# Determination of the biaxial strain in the (001) plane at which SiGe (Pm) attains a prescribed mean nearest-neighbour distance

Calculations with PET-OMAD-S, performed in UPET, are used to find the biaxial strain in the (001) plane that brings the mean nearest-neighbour distance of SiGe (Pm) to 2.3815 Å within 0.0010 Å. Only the settings -1, 0, +1 and +2 % could be sampled in the runs.

Starting at +1 %, the calculation yields 2.3908 Å. It is known that stretching a crystal usually moves its atoms apart. With the value so far too high, 0 % was therefore calculated next, giving 2.3810 Å. This result meets the target within the tolerance. The search was accordingly concluded, two runs having been made in all.